Target: a volume per atom of 17.05 Å³ for Al4Ga2Sb3N3 (P3m1), within 0.02 Å³. Variable: pressure. Method: r2SCAN+rVV10 in the unnamed code. Only the following settings are available: 0, 0.5, 1, 1.5 and 2 GPa.

First run: 1 GPa, giving 17.27 Å³. Because pressure lowers the volume per atom and the current value is too high, the next setting to try is 1.5 GPa. This yields 17.15 Å³.

By a linear estimate the target lies near 1.92 GPa. The nearest setting available is 2 GPa. Result: 17.04 Å³. The result is close enough to the target 17.05 Å³. No further run is needed.

The runs described so far are listed below in order.

| pressure (GPa) | volume per atom (Å³) |
|---|---|
| 1 | 17.27 |
| 1.5 | 17.15 |
| 2 | 17.04 |